### Tuning the volume per atom of BaSr2Sn3O9 (P4/mmm) by biaxial strain in the (001) plane

For BaSr2Sn3O9 (P4/mmm), the biaxial strain in the (001) plane giving a volume per atom of 13.60 Å³, within 0.03 Å³, is located through rigid-ion Morse calculations in LAMMPS. Permitted settings for the runs are -1.6, -0.8, 0, +0.8 and +1.6 %. Intermediate values are not available.

Starting at 0 % gives 13.66 Å³. The current value is too high, and stretching a crystal usually gives it more volume. The search therefore moves to -0.8 %. The result there is 13.51 Å³. Look at -0.8 % and 0 %. No other setting lies between them. The target of 13.60 Å³ falls between their results. But both results miss the tolerance. So the search ends with 0 % as the closest, at 13.66 Å³. Drawing a straight line between the two results gives about -0.32 %.